This search looks for the biaxial strain in the (001) plane that brings the mean nearest-neighbour distance of Al (fcc) to 2.8497 Å, to within 0.0010 Å, using PBEsol in ABINIT. Because runs can only be performed at -1, 0, +1 and +2 %, the question comes down to choosing among these settings.

To begin with, a run at 0 % gives 2.8418 Å. So far the result is too low. Physics offers a guide here: stretching a crystal usually moves its atoms apart. Following that hint, the next run uses +1 % and yields 2.8504 Å. That falls inside the tolerance, which brings the search to a close.